Among 13 crystals that contain sodium, a crystal with a maximum zone-centre phonon frequency without LO shift of 139.2 cm⁻¹ within 20.0 cm⁻¹ is sought. The maximum zone-centre phonon frequency without LO shift is calculated for one candidate at a time, with PET-OMAD-S in UPET.

The mean atomic mass is already known for each candidate and is listed below.

```
candidate	structure	mean atomic mass (u)
Na2Zn3Te4	P-43m	83.6
NaPt4Sb2	R-3m	149.5
NaSrHg2	Heusler	127.9
NaInSe2	I4/mcm	73.9
NaSb3O9	P6/mmm	40.9
Na6BiP	P-6m2	47.2
KNaTe	P4/nmm	63.2
Na3SbS3	R3c	41.0
Na2HgCl3	P-3m1	58.8
NaZnF3	cubic perovskite	29.1
NaLiSe	P4/nmm	36.3
NaPN2	I-42d	20.5
NaGaSe2	R-3m	62.7
```

The choice is guided by earlier results for crystals that contain sodium, in which a higher mean atomic mass mostly came with a lower maximum zone-centre phonon frequency without LO shift.

The maximum zone-centre phonon frequency without LO shift of NaGaSe2, taken first, comes out as 235.8 cm⁻¹.

A higher mean atomic mass is sought because the last value is too high. The candidate NaInSe2 (73.9 u) is taken and gives 235.4 cm⁻¹.

As the last value lies above the target, Na2Zn3Te4, with a higher mean atomic mass of 83.6 u, follows. It yields 272.6 cm⁻¹.

The value obtained for Na2Zn3Te4 moved in the wrong direction, so the mean atomic mass alone does not decide the outcome. Further candidates are calculated. With the result too high, NaSrHg2 is calculated next, as its mean atomic mass of 127.9 u is higher. The value obtained is 147.8 cm⁻¹.

The crystal sought is thereby found, and no further candidates are examined.